The task is to find which of 10 crystals of three elements has a density of states at the Fermi level of 0.212 states/eV per atom, within 0.020 states/eV per atom. For this, the density of states at the Fermi level of one candidate after another is calculated with RPBE, using SIESTA. A different method, PBEsol, had been used to relax the crystal structures before these calculations were made.

The following table lists the mean atomic mass of each candidate, which is already known.

| candidate | structure | mean atomic mass (u) |
|---|---|---|
| Ga2CS | R-3m | 45.88 |
| CoNi2Si6 | Immm | 38.31 |
| Al2CS | R-3m | 24.51 |
| CoIr3Sn4 | R3 | 138.80 |
| Si2GeC | R3m | 35.20 |
| SrNbO3 | cubic perovskite | 45.70 |
| CoNi3Sn4 | R3 | 88.73 |
| Nb3CrN4 | Imm2 | 48.34 |
| FeIr3Sn4 | R3 | 138.42 |
| SrRuO3 | cubic perovskite | 47.34 |

From earlier results it is known that, for crystals of three elements, the density of states at the Fermi level is mostly higher when the mean atomic mass is higher. This rule, which is limited to crystals of three elements, is followed here.

First, CoNi3Sn4 is calculated, and a value of 0.568 states/eV per atom is found. The value is too high. The next candidate is therefore Si2GeC, whose mean atomic mass of 35.20 u is lower, and 0.223 states/eV per atom is found for it. This result lies within the tolerance, and the search among the crystals is stopped here after two runs.